Searching crystals of three elements for a target Debye temperature

Calculations with LAMMPS at the EAM level are applied to 11 crystals of three elements, one at a time, to find a crystal whose Debye temperature is 196.2 K within 7.0 K. The volume per atom of each candidate is known from earlier calculations and is listed in the following table.

| candidate | structure | volume per atom (Å³) |
|---|---|---|
| Co3Ni4Cu | P2/m | 11.10 |
| CoNiPd2 | P2/m | 13.20 |
| Cu2AgPt | I4/mmm | 13.52 |
| Co2NiPd2 | R3m | 12.82 |
| FeCoPd2 | Cmmm | 13.23 |
| Fe2Pd3Pt3 | P4mm | 13.88 |
| Au2PdPt | P2/m | 15.82 |
| NiPt3W | Cm | 14.62 |
| FePt2Mo | P4/mmm | 14.27 |
| CoCu2Ag | P2 | 13.31 |
| Fe2Co3Pt | P-3m1 | 11.42 |

Among crystals of three elements, earlier results indicate that a larger volume per atom mostly goes together with a lower Debye temperature, which served as a guide in selecting the next candidate.

CoCu2Ag is taken as the first candidate and yields 259.9 K.

The value lies above the target, which points to a candidate whose volume per atom is larger. For FePt2Mo, with 14.27 Å³, the result is 243.5 K.

As the result exceeds the target, the search turns to a crystal with a larger volume per atom, namely NiPt3W (14.62 Å³), and obtains 214.7 K.

Because the last value is too high, Au2PdPt is chosen next for its larger volume per atom of 15.82 Å³, yielding 191.6 K.

With a result of 191.6 K, Au2PdPt satisfies the target of 196.2 K, and the search ends after four runs.